### Finding the biaxial strain in the (111) plane that gives AlSb (zinc blende) a wanted volume per atom

The task: find the biaxial strain in the (111) plane at which AlSb (zinc blende) has a volume per atom of 30.25 Å³, to within 0.08 Å³. Each run is a PET-OMAD-S calculation in UPET. Only the settings -1.2, 0, +1.2 and +2.4 % are available for runs.

The first run, at 0 %, gives 29.15 Å³. The value is too low. Since stretching a crystal usually gives it more volume, the next setting to try is +1.2 %, which gives 29.68 Å³. A linear estimate from the last two runs points to about +2.5 %, so we run at +2.4 %, the closest setting, and get 30.21 Å³. This meets the target within the tolerance, and the search ends.